The question addressed here is which biaxial strain in the (001) plane gives WMo (Cmmm) a mean nearest-neighbour distance of 2.64 Å, to within 0.01 Å. Runs are carried out with MACE-MPA-0 in MACE. The set of permitted settings is limited to -3.6, -2.4, -1.2 and 0 %, and any run must use one of these.

Starting at −1.2 % yields 2.71 Å. It is known that stretching a crystal usually moves its atoms apart. With the present value too high, the search therefore moves to −2.4 %, which returns 2.67 Å. The last two points, joined by a straight line, meet the target at around −3.3 %. Taking the nearest available setting, −3.6 %, the result is 2.64 Å. This is within tolerance of the target, so the search ends here.

The runs described above are listed in the table below in the order in which they were carried out.

| strain (%) | mean nearest-neighbour distance (Å) |
|---|---|
| −1.2 | 2.71 |
| −2.4 | 2.67 |
| −3.6 | 2.64 |